### Adjustment of biaxial strain in the (100) plane toward a set mean nearest-neighbour distance for HfSnO4 (Cmmm)

This search sought the biaxial strain in the (100) plane giving HfSnO4 (Cmmm) a mean nearest-neighbour distance of 2.107 Å, within 0.001 Å. All runs used PET-OMat-S with UPET 0.3.1. Runs were possible only at -0.8, 0, +0.8 and +1.6 %.

A first calculation at 0 % returned 2.092 Å. The last value came out too low. As stretching a crystal usually moves its atoms apart, the appropriate side was clear, and +0.8 % produced 2.100 Å. From a straight line through the last two points, the target lay at about +1.50 %. A run at the nearest available setting, +1.6 %, returned 2.107 Å. With 2.107 Å at +1.6 %, the target of 2.107 Å was reached after three runs.